The question here is which of 12 crystals that contain indium has a band gap of 0.60 eV, to within 0.09 eV. We calculate the band gap for one candidate at a time with AM05 in Quantum ESPRESSO. For the structures, we used geometries relaxed with PBE.

For every candidate, the mean atomic mass is known in advance and is listed below.

| candidate | structure | mean atomic mass (u) |
|---|---|---|
| In3Pd8Bi | P-6m2 | 117 |
| Cs2InCuBr6 | I4/mmm | 92 |
| AlGaIn2Sb4 | R3m | 102 |
| InCuSn2O6 | R3 | 51 |
| AlIn2AsP2 | P3m1 | 66 |
| GaInAsP | Pmc2_1 | 73 |
| Sc2AlInN4 | C2/m | 36 |
| InAs | zinc blende | 95 |
| Lu2InN3 | Immm | 84 |
| GaInSbAs | I2_12_12_1 | 95 |
| Sc2GaInO6 | Cm | 37 |
| ScGaIn2O6 | R3 | 44 |

For crystals that contain indium, previous results suggest that the band gap is usually smaller when the mean atomic mass is higher. This steers the search.

A first calculation, for AlGaIn2Sb4, yields a band gap of 0.00 eV. Too low, then, so we look for a lower mean atomic mass and pick Lu2InN3 (84 u). The result is 1.39 eV. Since the value is too high, a crystal with a higher mean atomic mass comes next. That is InAs, at 95 u, and it yields 0.00 eV. From a straight line through the last two results, the mean atomic mass we want is about 90 u. The nearest remaining candidate is Cs2InCuBr6 (92 u), giving 0.66 eV. This is the crystal we were looking for, so the search ends here.